### Search among crystals of space group P2_1 for a target band gap

The band gap of 12 crystals of space group P2_1 is calculated one by one with HSEsol in VASP until one comes to 4.63 eV within 0.30 eV. Structures used here come from an earlier relaxation with PBE. Candidates listed with their known mean atomic mass:

```
candidate,mean atomic mass (u)
SiGeN2O,29
SrSnF4,47
AlPO4,20
TiGeAs2O,57
SnPbF4,67
SiCO4,17
ScAlInN3,38
SnSiO4,35
CaSnF4,39
SiGeO4,27
CoIrSi2,77
BaSnF4,55
```

The candidates are crystals of space group P2_1. Earlier results for crystals of space group P2_1 indicate that a higher mean atomic mass mostly comes with a smaller band gap, and this guides which candidate is tried. The first candidate is CoIrSi2, with a band gap of 0.00 eV. Too low: the search moves to a lower mean atomic mass, choosing CaSnF4 (39 u). The result is 4.83 eV. With this result the crystal meets the target of 4.63 eV, after two runs in all.